### Finding the biaxial strain in the (0001) plane that sets the volume per atom of ScInN2 (P3m1)

At which biaxial strain in the (0001) plane does the volume per atom of ScInN2 (P3m1) reach 14.627 Å³, within 0.020 Å³? Calculations with PET-MAD-S 1.6 in UPET 0.3.1 answer this. Only the values -3, -2, -1 and 0 % can be sampled in the calculations.

The first run, at -2 %, gives 14.754 Å³. The value so far is too high. We know that stretching a crystal usually gives it more volume. The next run therefore used -3 %. It gave 14.615 Å³. This is within the tolerance of the target. The search ends here.